**Ta (bcc): matching a target lattice parameter a by varying the pressure**

The question was at which pressure the lattice parameter a of Ta (bcc) reached 3.26 Å, within 0.01 Å. We answered it with SevenNet-0 calculations in SevenNet 0.13.0. Runs were possible only at 0, 4, 8 and 12 GPa.

A first run at 0 GPa came out at 3.32 Å. So far the result was too high. It is known that pressure usually shortens the lattice parameters. That pointed to 4 GPa as the next setting. The run gave 3.30 Å.

A straight line through the last two runs reached the target at about 12.0 GPa. The nearest available setting was 12 GPa. It gave 3.26 Å. The result was close enough to the target of 3.26 Å. The search ended after three runs.

All runs described above are collected here, in the order in which they were done.

```
pressure (GPa),a (Å)
0,3.32
4,3.30
12,3.26
```